Picking one of the crystals of two elements by its maximum zone-centre phonon frequency without LO shift

The search runs over 9 crystals of two elements. The target maximum zone-centre phonon frequency without LO shift is 216 cm⁻¹, within 10 cm⁻¹. One candidate at a time gets a BLYP calculation in SIESTA. From earlier calculations, we already know the mean nearest-neighbour distance of each candidate. Here they are.

```
candidate	structure	mean nearest-neighbour distance (Å)
ZrO2	P4_2/nmc	2.097
Ta2Rh	I4/mcm	2.710
MgTi3	Cu3Au type	2.963
ScN	zinc blende	2.138
HfTi3	P4/mmm	2.946
TaC	WC type	2.301
ZnO	P4_2/mnm	1.982
MoN	WC type	2.220
WC	WC type	2.235
```

We can lean on earlier results for crystals of two elements. In those, the maximum zone-centre phonon frequency without LO shift is mostly lower where the mean nearest-neighbour distance is larger. So we pick candidates with that in mind.

We start with ZnO. The result is 572 cm⁻¹. That is too high. So we want a crystal whose mean nearest-neighbour distance is larger. We take HfTi3, with a mean nearest-neighbour distance of 2.946 Å. It gives 201 cm⁻¹. We fell short. So we pick Ta2Rh, which has a smaller mean nearest-neighbour distance of 2.710 Å. The result is 312 cm⁻¹. Start with the rule that guided the search. Combined with our results, it says the mean nearest-neighbour distance should lie between 2.710 Å and 2.946 Å. Then compare that with the candidates still untried. There is no overlap. The nearest we came was 201 cm⁻¹, for HfTi3. So we stop here without finding the crystal we wanted.